**Crystals that contain platinum: looking for a chosen net spin moment per atom**

Among 10 crystals that contain platinum, we want one whose net spin moment per atom comes to 0.18 μB, within 0.04 μB. Calculations run one candidate at a time with BEEF-vdW in VASP.

From earlier calculations, the volume per atom is already known for every candidate:

```
candidate           volume per atom (Å³)
Al7Co4NiPt2 (Pm)                  12.726
CoPt3 (Cu3Au type)                14.916
Fe2CoPt5 (I4/mmm)                 14.625
Al7CoNi4Pt2 (Pm)                  12.902
Ni2Pt (CdI2 type)                 13.034
FeCoPtMo (P4/nmm)                 13.665
Al7Co5Pt2 (P2/m)                  12.632
Fe2NiPt5 (I4/mmm)                 14.640
MnFe2Pt5 (I4/mmm)                 14.998
Fe2PdPt5 (I4/mmm)                 15.159
```

In earlier results for crystals that contain platinum, the ones whose volume per atom is larger mostly have a net spin moment per atom that is larger, so the volume per atom is a useful guide here.

To start, we calculate Fe2NiPt5 and get 1.15 μB. Being too high, this points towards a smaller volume per atom. The candidate Al7Co5Pt2, with a volume per atom of 12.632 Å³, gives 0.19 μB. This crystal meets the requirement, which finishes the search after two runs.